# Si7Ge (Cmm2): reaching a set minimum direct gap by adjusting thickness of a hydrogen-capped film with (010) faces

My target is a minimum direct gap of 0.68 eV for Si7Ge (Cmm2), with a tolerance of 0.04 eV. I vary the thickness of a hydrogen-capped film with (010) faces and calculate each setting with PBE in GPAW. Runs are possible only at 4.7, 9.5, 14.2 and 19 Å, so the answer has to come from these settings.

My first calculation was at 19 Å. The result is 0.58 eV. First run: extreme setting, value too low. Remaining settings lie on one side. Run at 14.2 Å gives 0.69 eV. With that, the target of 0.68 eV is met within the tolerance, after two runs in total.